## The biaxial strain in the (0001) plane at which SiGe (P3m1) reaches a target maximum zone-centre phonon frequency without LO shift

To find where the maximum zone-centre phonon frequency without LO shift of SiGe (P3m1) equals 465.72 cm⁻¹ within 2.00 cm⁻¹, we vary the biaxial strain in the (0001) plane and calculate each setting with PBEsol in GPAW 26.7.0. We compute this quantity only at 0, +1.2, +2.4 and +3.6 %.

The first run, at 0 %, gives 478.05 cm⁻¹.

Because the first run sits at an extreme setting and its value exceeds the target, every remaining candidate lies on one side. The next run uses +1.2 % and yields 464.46 cm⁻¹. The result meets the tolerance, and no further runs are needed.